We want the thickness of a film with (11-20) faces at which Mg4Se3S (P-6m2) has a band gap of 2.93 eV. A deviation of up to 0.01 eV is acceptable. The calculations use r2SCAN in VASP 6.6.1. The allowed settings are 4.5, 6.7, 8.9 and 11.1 Å, and no others.

Start with a run at 4.5 Å. This gives 3.21 eV. The first setting lies at the end of the range. Its value is too high. So the search continues on the one side that is left, with 6.7 Å. This gives 2.93 eV. The value matches the target within the tolerance. The search is complete after two runs.